The aim is to find the share of O replaced by S at which the volume per atom of SrO (rock salt) reaches 19.43 Å³, within 0.50 Å³. Calculations with LDA in SIESTA answer this. Calculations could be carried out at 0, 25, 50, 75 and 100 % and at no other settings.

At 100 %, the calculation yields 25.98 Å³. Since the first setting lies at one end of the range, a result that is too high leaves only one side open. The search moves to 75 %. This run gives 23.99 Å³. A linear estimate from the last two points puts the target near 18 %. We run at 25 %, the closest setting available. The result is 19.13 Å³. The result is within the tolerance. No further runs are needed.